This search sought the biaxial strain in the (010) plane giving Al4GaInN6 (Cm) a minimum direct gap of 3.63 eV, within 0.01 eV. All runs used HSE06@PBE with GPAW. The crystal structures had been relaxed with PBE before these calculations. Runs were possible only at -3, -2, -1 and 0 %.

Run 1 was made at 0 % and gave 3.53 eV. An initial value below the target, obtained at the limit of the range, left settings on only one side to try. Next was −2 %: 3.64 eV.

As this lay within the tolerance, the search stopped here, having used two runs. Between the runs, 3.63 eV itself corresponded to about −1.82 %, by interpolation.